Among 11 crystals that contain sulfur, the one with a refractive index of 3.048, within 0.030, was sought by calculating one candidate after another with EV93 in VASP. The geometries were taken from an earlier relaxation with r2SCAN.

The table below lists the minimum direct gap of each candidate, as known from earlier calculations.

```
candidate           minimum direct gap (eV)
LiInS2 (I-42d)                        2.889
MgCdSnS3 (P3m1)                       1.587
Sr2Cu2SeSF2 (P4mm)                    1.894
Sr2Li2SeSF2 (P4mm)                    3.890
AlAgS2 (P3m1)                         2.325
AlGaCu2S4 (I-4)                       1.698
ZnS (R3m)                             2.917
LiGaS2 (I-42d)                        3.713
Mg2CdSeS2 (Cmc2_1)                    3.130
LiAlS2 (I-42d)                        4.284
LiYS2 (I-42d)                         3.634
```

Among crystals that contain sulfur, a larger minimum direct gap has mostly gone along with a lower refractive index in earlier results, which served as a guide in this search. For LiYS2, the first candidate, the calculated refractive index is 1.991. Being too low, the result leads to AlGaCu2S4, a candidate with a smaller minimum direct gap of 1.698 eV. Its calculation gives 2.583. As the result falls short of the target, MgCdSnS3, with a smaller minimum direct gap of 1.587 eV, is calculated next and gives 3.041. The value is close enough to 3.048 to identify this crystal as the one sought, after three runs.